Zr2Fe3Ge (P6_3/mmc): density against strain along [0001] under uniaxial stress

Aim: find the strain along [0001] under uniaxial stress at which Zr2Fe3Ge (P6_3/mmc) has a density of 7.78 g/cm³, within 0.01 g/cm³, using SevenNet-0 in SevenNet 0.13.0. Runs are possible only at 0, +1, +2 and +3 %.

At 0 %, the first run gives 7.81 g/cm³. The value so far is too high. Since stretching a crystal usually lowers its density, the next run uses +1 %, which gives 7.78 g/cm³. The result is within tolerance, which ends the search after two runs.